### Finding the biaxial strain in the (001) plane that gives LuCoRh (Imma) a chosen density

Here the task is to find the biaxial strain in the (001) plane that brings the density of LuCoRh (Imma) to 11.43 g/cm³, with a tolerance of 0.03 g/cm³. The runs are done with PET-OMat-S in UPET 0.3.1. My calculations are limited to the following settings: -3, -1.5, 0, +1.5 and +3 %.

The first run, at −3 %, gives 11.97 g/cm³. So far the result is too high, and I know that stretching a crystal usually lowers its density. That points me to −1.5 %. It gives 11.83 g/cm³.

A linear estimate based on the last two runs points to about +2.8 %. At +3 %, the nearest available setting, the result is 11.41 g/cm³. This is near enough to 11.43 g/cm³, and the search is finished.